# Screening crystals that contain lanthanum for a target volume per atom

This entry searches 12 crystals that contain lanthanum for one with a volume per atom of 12.653 Å³, within 0.500 Å³. Each candidate is calculated in turn with SevenNet-0 in SevenNet. For every candidate, the mean atomic mass is known in advance. Here it is:

| candidate | mean atomic mass (u) |
|---|---|
| Li3LaAsP (P3m1) | 44.3 |
| La2PN (P4/nmm) | 80.7 |
| La2O3 (P-3m1) | 65.2 |
| LaTaO4 (P-4m2) | 64.0 |
| Li3LaBiP (P3m1) | 66.6 |
| LaBC (I4mm) | 53.9 |
| LaAlSe3 (R3c) | 80.6 |
| LaFeGe (P-62m) | 89.1 |
| La2GaAg3O6 (C2/m) | 63.9 |
| LaAlO3 (R-3c) | 42.8 |
| KLaTi2O6 (P4/mmm) | 37.0 |
| La2ZnNiSb4 (P-4m2) | 111.1 |

Earlier results for crystals that contain lanthanum show that those with a higher mean atomic mass mostly have a larger volume per atom, which helps guide the choice.

The search starts with La2O3, which gives 16.615 Å³.

To bring the value down, a crystal with a lower mean atomic mass is needed. LaBC, with a mean atomic mass of 53.9 u, gives 18.051 Å³.

LaBC breaks the rule of thumb, moving away from the target. So the mean atomic mass is only a rough guide, and the search goes on from here. Since the result is above the target, a crystal with a lower mean atomic mass comes next. KLaTi2O6, at 37.0 u, gives 12.226 Å³.

That is close enough to 12.653 Å³, which makes this the crystal the search was after.